Which of 13 crystals of three elements has a Fermi velocity of 9.89 ×10⁵ m/s, within 0.30 ×10⁵ m/s? Fermi velocity is calculated one candidate at a time with rev-vdW-DF2 in Quantum ESPRESSO 7.5. Earlier calculations give the mean nearest-neighbour distance of each candidate:

| candidate | structure | mean nearest-neighbour distance (Å) |
|---|---|---|
| TaSiC2 | Pmm2 | 1.8230 |
| TaAlW | P-6m2 | 2.6841 |
| ZrSiC2 | P-6m2 | 2.0030 |
| TaNbRu2 | P4/mmm | 2.7112 |
| GePbC2 | R3m | 2.0613 |
| Cu2SeS | P4mm | 2.3353 |
| PdPtTe2 | R3m | 2.6394 |
| Li2MgTl | Heusler | 2.9192 |
| Fe2SeS | P4mm | 2.1881 |
| WTeSe | P3m1 | 2.6242 |
| BeSiP2 | P-6m2 | 2.1861 |
| In2CuAg | P4mm | 2.7987 |
| NbSiC2 | R3m | 1.7685 |

In earlier results for crystals of three elements, the Fermi velocity is mostly higher when the mean nearest-neighbour distance is larger. This is used to pick candidates.

1. First candidate: BeSiP2, Fermi velocity 6.43 ×10⁵ m/s.
2. The result is too low, so TaNbRu2 follows, its mean nearest-neighbour distance larger at 2.7112 Å. Result 3.89 ×10⁵ m/s.
3. TaNbRu2 moved away from the target, against the rule of thumb, so mean nearest-neighbour distance is not all that counts. The search continues. Since the value is too low, we choose Li2MgTl, whose mean nearest-neighbour distance is larger at 2.9192 Å. Its result is 10.04 ×10⁵ m/s.

It is within tolerance, so this is the crystal sought.